Among 13 crystals of three elements, one with a density of 8.1 g/cm³ to within 0.2 g/cm³ was sought. Candidates were calculated one at a time with r2SCAN+D3(BJ) in the unnamed code.

Already available for all candidates is the mean atomic mass, as listed here.

\begin{tabular}{lrr}
\hline
candidate & structure & mean atomic mass (u) \\
\hline
PtSnTe4 & P3m1 & 137.4 \\
TiNbSe & P4/nmm & 73.2 \\
HfSiO4 & I4\_1/amd & 45.1 \\
TaBiC2 & P6\_3mc & 103.5 \\
InCuO2 & P6\_3/mmc & 52.6 \\
ZrTiS4 & C2/m & 44.6 \\
NbMo3Se8 & Pmm2 & 84.4 \\
MoSeS & P-3m1 & 69.0 \\
CdSiN2 & P-6m2 & 42.1 \\
AlSbO3 & R3m & 39.3 \\
Pt3Te4Se2 & C2/m & 139.3 \\
MgZn3S4 & P3m1 & 43.6 \\
Al2AsP & R3m & 40.0 \\
\hline
\end{tabular}

In earlier results for crystals of three elements, a higher mean atomic mass usually came with a higher density. Candidates were selected with this in mind.

The search opens with Al2AsP, whose density comes out at 3.1 g/cm³.

Below target. Next is PtSnTe4, chosen for its higher mean atomic mass (137.4 u), with the result 8.0 g/cm³.

This matches 8.1 g/cm³ within the tolerance, and the search ends with this crystal.